Target: a band gap of 0.24 eV for TeSe5 (C2), within 0.02 eV. The pressure is varied in PBE runs with CP2K. Runs are possible only at 0, 1.5, 3 and 4.5 GPa.

The search starts at 0 GPa, which gives 0.68 eV. Because the first run already sits at the end of the available range and its result is too high, the search continues on the one remaining side with 3 GPa, which yields 0.32 eV.

Moving further in the same direction, to 4.5 GPa, gives 0.23 eV. The result is within tolerance, which ends the search after three runs. An interpolation between runs gives about 4.33 GPa for exactly 0.24 eV.